Which of the point defects in crystals that contain aluminium has the desired substitution energy

The aim of this search is to find which of 11 point defects in crystals that contain aluminium has a substitution energy of −2.0 eV, within 0.2 eV. The substitution energy is calculated with PBE in VASP for one candidate at a time. Earlier calculations give the distance to the site's neighbours for each candidate, as shown in the following table.

| candidate | crystal structure | defect | mean distance to neighbours (Å) |
|---|---|---|---|
| AlGaIn4P6 | Pm | C-doped, cell of 24 atoms | 2.169 |
| CaAl2Ge2 | P-3m1 | Ga-doped, cell of 30 atoms | 2.596 |
| LaAlO3 | I4/mcm | Ge-doped, cell of 40 atoms | 1.912 |
| CaAlSi | P-6m2 | Sn-doped, cell of 24 atoms | 2.578 |
| Al3InC3 | P-6m2 | Pb-doped, cell of 28 atoms | 2.237 |
| Al4GaAsP4 | Cm | Si-doped, cell of 30 atoms | 2.428 |
| AlPt3 | I4/mcm | Ge-doped, cell of 32 atoms | 2.797 |
| Ta2Al5Ag | P4/mmm | Pt-doped, cell of 32 atoms | 2.962 |
| Mg2Al3GaO8 | C2/m | In-doped, cell of 28 atoms | 2.173 |
| AlGa3Sb4 | Pm | In-doped, cell of 32 atoms | 2.830 |
| Zr2AlN | P6_3/mmc | C-doped, cell of 32 atoms | 2.280 |

For point defects in crystals that contain aluminium, it is known from earlier results that the distance to the site's neighbours and the substitution energy mostly move in opposite directions: those with a larger distance to the site's neighbours tend to have a lower substitution energy. This served as a guide in choosing.

The first candidate is In-doped AlGa3Sb4, and its substitution energy comes out as 0.2 eV. The value exceeds the target, and the search therefore moves to a larger distance to the site's neighbours. For Pt-doped Ta2Al5Ag, with a distance to the site's neighbours of 2.962 Å, the result is −2.1 eV. This crystal is therefore the one that was sought, found after two runs.